# ZnSiN2 (P-6m2): pressure needed for a given lattice parameter a

For ZnSiN2 (P-6m2), the question is which pressure gives a lattice parameter a of 3.144 Å within 0.001 Å. Each run is an r2SCAN+rVV10 calculation in VASP 6.6.1. The answer is limited to the computed settings, which are 0, 1.5, 3 and 6 GPa.

First run: 1.5 GPa, giving 3.149 Å.

The current result is too high, and pressure usually shortens the lattice parameters. The search therefore moves to 3 GPa. This gives 3.144 Å. The result meets the target of 3.144 Å within the tolerance. The search is complete.